We want the biaxial strain in the (0001) plane that brings the volume per atom of AlGaSbAs (R3m) to 26.01 Å³. A deviation of up to 0.08 Å³ is accepted. The runs use PET-MAD-S 1.6+D3(BJ), in UPET 0.3.1. The available settings are -2, -1, 0, +1 and +2 %. No others can be run.

A first calculation at 0 % gives 25.43 Å³. The current value is too low. It is known that stretching a crystal usually gives it more volume. This points towards +1 %, which gives 25.81 Å³. Right direction, too small a step. The next run is at +2 %, further on, and gives 26.20 Å³. The target of 26.01 Å³ lies between the results for +1 % and +2 %. These are neighbouring settings. Neither result is within the tolerance. The closest is +2 %, at 26.20 Å³. A straight line between the two reaches the target at about +1.5 %.

The following table gathers the runs just described. The order is that in which they were made.

```
strain (%),volume per atom (Å³)
0,25.43
1,25.81
2,26.20
```